Let's find which of 8 bromine-doped crystals reaches a substitution energy of -1.92 eV, within 0.10 eV. The substitution energy of each candidate comes from PBEsol in the unnamed code, one at a time.

We can start from what earlier calculations tell us, namely the distance to the site's neighbours of each candidate:

| candidate | crystal structure | defect | mean distance to neighbours (Å) |
|---|---|---|---|
| MoP2 | Cmc2_1 | Br-doped, cell of 36 atoms | 2.3993 |
| CuCSN | R3m | Br-doped, cell of 32 atoms | 1.7857 |
| Ag2GeS3 | Cmc2_1 | Br-doped, cell of 48 atoms | 2.5323 |
| La2O3 | P-3m1 | Br-doped, cell of 45 atoms | 2.8107 |
| Fe2SeO | Cmmm | Br-doped, cell of 32 atoms | 2.3567 |
| LaTe3 | – | Br-doped, sheet, cell of 32 atoms | 3.1309 |
| Mg2Cd3Te3Se2 | Cm | Br-doped, cell of 30 atoms | 2.8736 |
| PdTe | NiAs type | Br-doped, cell of 32 atoms | 2.8583 |

Earlier results for bromine-doped crystals show that those with a larger distance to the site's neighbours mostly have a lower substitution energy. That gives us a way to choose the next candidate. The first candidate is Br-doped Mg2Cd3Te3Se2, which gives 0.32 eV. The value is above the target, so we move to Br-doped LaTe3, with its larger distance to the site's neighbours of 3.1309 Å. It gives -1.89 eV. That is within the tolerance, so this crystal is the one we were looking for, found after two runs.